At which pressure does the lattice parameter c of AgPN2 (I-42d) come to 7.4462 Å, within 0.0090 Å? The question was answered with PBEsol calculations carried out in the unnamed plane-wave code. Runs are available at 0, 4, 8, 12 and 16 GPa and at no other settings, which means the setting in question can only be one of these.

The first run, at 4 GPa, gives 7.4845 Å. It is known that pressure usually shortens the lattice parameters. With the current value too high, this pointed the search toward 12 GPa, and the run there gave 7.3984 Å. From a straight line through the last two runs, the target should be reached at about 7.6 GPa. The next run is therefore made at 8 GPa, the nearest setting available, and gives 7.4406 Å. This satisfies the tolerance, and the search is complete.

Taken together, the runs described above are summarized below in the order of their execution.

| pressure (GPa) | c (Å) |
|---|---|
| 4 | 7.4845 |
| 12 | 7.3984 |
| 8 | 7.4406 |